Question: at which biaxial strain in the (010) plane does the volume per atom of Cr3Te4 (C2/m) reach 24.254 Å³, within 0.060 Å³? Answered with PBE calculations in the unnamed code. The available settings are -3, -2, -1 and 0 %, and no runs can be made at other values.

Initial setting −3 % gives 23.847 Å³. The value so far is too low. Since stretching a crystal usually gives it more volume, the next setting is −1 %, which gives 24.449 Å³. From a linear estimate, the target lies at about −1.6 %. Running the nearest setting, −2 %: 24.147 Å³. The target of 24.254 Å³ falls between the results of two adjacent settings, −2 % and −1 %. Both miss the tolerance, so the search stops without a match. The best available is −2 % at 24.147 Å³. A linear estimate places the target at about −1.6 %.